# Finding the biaxial strain in its plane that gives HfPtTe2Se2 (single layer) a desired film height

For HfPtTe2Se2 (single layer), the biaxial strain in its plane is sought at which its film height comes to 3.477 Å, within 0.006 Å, by means of PET-OMAD-S calculations performed with UPET 0.3.1. Calculations are available only at -1.5, -0.75, 0, +0.75 and +1.5 %, so the answer can be given only in terms of these settings.

Starting at 0 %, the first run returns 3.495 Å. Since the result is too high and the direction of change is not yet known, a second run is carried out at +1.5 %, which yields 3.436 Å. A linear estimate based on the last two runs puts the target near +0.46 %. Since the closest setting available is +0.75 %, the run is made there, with a result of 3.466 Å. Since the target of 3.477 Å falls between the results at 0 % and +0.75 %, two adjacent settings, and neither is within the tolerance, the search concludes without a match. The nearer of the two is +0.75 %, which gave 3.466 Å, and a linear interpolation suggests that the target would be reached near +0.47 %.